Aim: find among 10 crystals that contain gallium one whose effective electron mass is 0.06 mₑ, within 0.01 mₑ. Candidates are run one by one with revPBE in GPAW. The minimum direct gap of each candidate is known from earlier calculations:

| candidate | minimum direct gap (eV) |
|---|---|
| GaInO3 (R3c) | 1.4 |
| Al2GaInN4 (P3m1) | 1.1 |
| ScAl2GaN4 (P3m1) | 2.9 |
| YAlGaN3 (Imm2) | 1.3 |
| LuAl2GaO6 (R3) | 3.6 |
| NaGaF4 (I-4m2) | 4.4 |
| GaBP2 (P3m1) | 0.9 |
| Al2GaInO6 (R3) | 3.0 |
| Ga8As3P5 (Pm) | 0.8 |
| AlGaInP3 (Imm2) | 1.3 |

For crystals that contain gallium, earlier data show a larger effective electron mass mostly accompanying a larger minimum direct gap. That trend informs which candidate comes next.

The calculation for NaGaF4, the first candidate, gives 0.67 mₑ. Too high. Moving to a smaller minimum direct gap, we try Ga8As3P5 (0.8 eV), which gives 0.07 mₑ. This crystal meets the target of 0.06 mₑ, so no further candidates need checking.